Finding a wanted band gap among crystals that contain oxygen

Target: a band gap of 0.7 eV, within 0.1 eV. The candidates are 8 crystals that contain oxygen. Their band gap is calculated one by one with PBE in the unnamed code. For each candidate, the formation energy is known from previous calculations. The table collects these values.

| candidate | structure | formation energy (eV/atom) |
|---|---|---|
| VSeO5 | Pnma | -1.270 |
| SiO2 | I4_1/amd | -2.543 |
| BaLiBiTeO6 | F-43m | -1.575 |
| KHf2BiO6 | Fm-3m | -2.474 |
| NbO2 | rutile | -2.509 |
| In2O3 | C2/m | -1.469 |
| RbTaO3 | R3m | -2.562 |
| MgZn2O3 | P2/m | -1.744 |

Among crystals that contain oxygen, a higher formation energy mostly goes with a smaller band gap. Earlier results show this. The choice of candidate follows from it. A first calculation for BaLiBiTeO6 gives 1.6 eV. Too high. The next pick is VSeO5, whose formation energy is higher, at -1.270 eV/atom. The result is 0.0 eV. Drawn straight through the last two results, the line meets the target near -1.403 eV/atom in formation energy. In2O3 comes nearest of the rest, at -1.469 eV/atom. The value is 0.7 eV. This crystal is the one sought. The search ends.